**Selecting from crystals that contain magnesium by bulk modulus**

Using MACE-MPA-0 in MACE 0.3.16, the bulk modulus is calculated for candidates from 12 crystals that contain magnesium in turn until one lies within 4 GPa of 70 GPa.

The mean nearest-neighbour distance of each candidate is known from earlier calculations and is listed below.

<table>
<tr><th>candidate</th><th>structure</th><th>mean nearest-neighbour distance (Å)</th></tr>
<tr><td>Mg3CuO4</td><td>Cm</td><td>2.030</td></tr>
<tr><td>Mg4SiSnO8</td><td>P3m1</td><td>1.881</td></tr>
<tr><td>MgCu5O6</td><td>Cm</td><td>1.958</td></tr>
<tr><td>MgGa3</td><td>Cu3Au type</td><td>2.979</td></tr>
<tr><td>Mg4ZnS5</td><td>I4/m</td><td>2.582</td></tr>
<tr><td>MgAg2SiS4</td><td>P1</td><td>2.282</td></tr>
<tr><td>Mg3Te2S</td><td>I-4m2</td><td>2.668</td></tr>
<tr><td>MgAs2O6</td><td>Cmmm</td><td>1.836</td></tr>
<tr><td>MgZn2HgTe4</td><td>P-4m2</td><td>2.738</td></tr>
<tr><td>Mg3ZnCd2O6</td><td>C2/m</td><td>2.137</td></tr>
<tr><td>LiMg6InO8</td><td>P4/mmm</td><td>2.092</td></tr>
<tr><td>Mg3Zn4O7</td><td>R3m</td><td>1.996</td></tr>
</table>

The candidates are crystals that contain magnesium. For such crystals that contain magnesium, earlier results link a larger mean nearest-neighbour distance with a lower bulk modulus in most cases. The choice relies on this link.

The first candidate is MgCu5O6, with a bulk modulus of 127 GPa. Above target. Next is Mg4ZnS5, chosen for its larger mean nearest-neighbour distance (2.582 Å), with the result 73 GPa. The value falls inside the tolerance. This is the crystal the search was for.